### Matching a target band gap within a set of crystals of two elements

The task is to identify, among 11 crystals of two elements, a crystal whose band gap equals 4.51 eV within 0.20 eV. Calculations are performed with PBEsol+D3 in PySCF 2.15.1 for one candidate at a time. The geometries entering the calculations had been obtained earlier by relaxation with PBEsol.

The table below gives the known mean atomic mass of all candidates.

```
candidate           mean atomic mass (u)
GaN (rock salt)                     41.9
InN (wurtzite)                      64.4
CdS (zinc blende)                   72.2
AlP (wurtzite)                      29.0
K3Sb (Fm-3m)                        59.8
MgF2 (rutile)                       20.8
Rb3Sb (Fm-3m)                       94.5
B6Sb (R-3m)                         26.7
CuCl (zinc blende)                  49.5
MgO (rock salt)                     20.2
Al2Se3 (R3)                         58.2
```

For crystals of two elements, earlier results indicate that a higher mean atomic mass mostly comes with a smaller band gap, so the next candidate is picked accordingly.

For GaN, with which the search opens, the result is 0.37 eV. Since the result lies below the target, we turn to a crystal with a lower mean atomic mass, namely MgO at 20.2 u. It gives 4.47 eV. This lies within the tolerance around the target of 4.51 eV, so this crystal is the one sought, found after two runs.